### Search over pressure for a target lattice parameter a of NbN (WC type)

Runs with AM05 in VASP 6.6.1 were carried out on NbN (WC type) to find the pressure that gives a lattice parameter a of 2.9241 Å, within 0.0007 Å. Only the settings 0, 1.5, 3 and 4.5 GPa are available for the runs.

A first run was made at 0 GPa, giving 2.9291 Å. Because pressure usually shortens the lattice parameters, a value that is too high indicates on which side the next setting should lie. The run is therefore made with 3 GPa. It gives 2.9200 Å. A linear estimate from the last two runs places the target near 1.6 GPa. The closest available setting is 1.5 GPa, where 2.9245 Å was obtained. The result lies within the tolerance of the target, and no further runs are made. In total, three runs were required.